This section describes a search among 9 crystals that contain phosphorus for a shear modulus of 42.77 GPa, within a tolerance of 2.00 GPa. Each candidate was calculated in turn with PET-MAD-S 1.6+D3(BJ) as implemented in UPET 0.3.1. Earlier calculations give the formation energy of every candidate. These values are collected in the table below.

```
candidate      structure  formation energy (eV/atom)
Al5In3As2P6           C2                     -0.5468
Al7GaP8              R3m                     -0.6942
RuAsP             Pmn2_1                     -0.6008
Al5InP6             C222                     -0.6498
AsP5                  Cm                      0.0383
Ga6Cu2As3PTe4       Fmm2                     -0.3790
AlGa3P2N2             Cm                     -0.5241
AlGa3In3P7           R3m                     -0.4434
Al2Ga5As5P2          R3m                     -0.5063
```

Earlier results for crystals that contain phosphorus show that those with a higher formation energy mostly have a lower shear modulus. We use this to guide the choice of candidates.

The search begins with Ga6Cu2As3PTe4. Its shear modulus is 33.14 GPa.

Too low a value calls for a lower formation energy. The next candidate is Al2Ga5As5P2, at -0.5063 eV/atom, and it gives 42.74 GPa.

The search is complete: this is the crystal being looked for.